The question is which of 13 crystals that contain chlorine has a volume per atom of 23.998 Å³, within 0.500 Å³. I calculated the volume per atom with PBEsol in VASP 6.6.1, one candidate at a time.

These are the candidates, along with their mean atomic mass, which is already known:

```
candidate                   mean atomic mass (u)
Cs2AlCuCl6 (Fm-3m)                            57
SrCaAsCl (Pmmm)                               60
KAg3Cl4 (Pm-3m)                               63
KBe2BCl2O3 (R32)                              21
Ca4CCl4 (I4/mmm)                              35
CsRb3Li2In2Cl12 (R3m)                         53
Ru2NClF2 (Pmmm)                               48
CsGeCl3 (cubic perovskite)                    62
Sr2Cl2O (Cmmm)                                52
Rb2SnBrCl5 (I4mm)                             61
KMgCl3 (cubic perovskite)                     34
Cs2GaAuCl6 (Fm-3m)                            75
Na3LiCl4 (Pm-3m)                              27
```

What helps here is that, in earlier results for crystals that contain chlorine, a higher mean atomic mass has mostly come with a larger volume per atom. So the mean atomic mass can guide which one to check.

1. Starting with Na3LiCl4, the calculated volume per atom is 20.754 Å³.
2. Too low. Moving to a higher mean atomic mass, the next candidate is KMgCl3 (34 u), which gives 24.099 Å³.

It's within the tolerance, so this is the one. Total: two runs.